### Searching among crystals of space group Cc for a target minimum direct gap

Which of 13 crystals of space group Cc has a minimum direct gap of 2.796 eV, within 0.200 eV? To answer this, candidates are calculated one after another with GLLB-SC in GPAW. The crystal structures had been relaxed with PBE before these calculations.

The following table gives the known mean atomic mass of each candidate.

| candidate | mean atomic mass (u) |
|---|---|
| Ga2PbO4 | 58.7 |
| BiSbSe3 | 113.5 |
| BaPI | 98.4 |
| GaSbTe3 | 114.9 |
| Hf2N2O | 80.2 |
| BiSbS3 | 85.4 |
| Ga2S3 | 47.1 |
| ZrSi2N4 | 29.1 |
| Si2GeN4 | 26.4 |
| SiGeN2O | 28.9 |
| Ti2N2O | 27.9 |
| Ge2SiN4 | 32.8 |
| ZnSnAsP | 72.5 |

The next candidate was chosen using a trend from earlier results for crystals of space group Cc: a higher mean atomic mass mostly goes with a smaller minimum direct gap. The first candidate is Hf2N2O, and its minimum direct gap comes out as 4.418 eV. The result is above the target, so we choose a crystal with a higher mean atomic mass, namely GaSbTe3 (114.9 u). It gives 1.268 eV. From a straight line through the last two results, the target should lie at a mean atomic mass of about 98.1 u. BaPI, at 98.4 u, is the nearest of those left and gives 1.125 eV. The result for BaPI moved away from the target, against the rule of thumb, so the mean atomic mass is not all that counts. The search continues. Since the value is too low, the next candidate is BiSbS3, with a lower mean atomic mass of 85.4 u. Its result is 2.766 eV. The search stopped here, since this crystal gives the required value within the tolerance.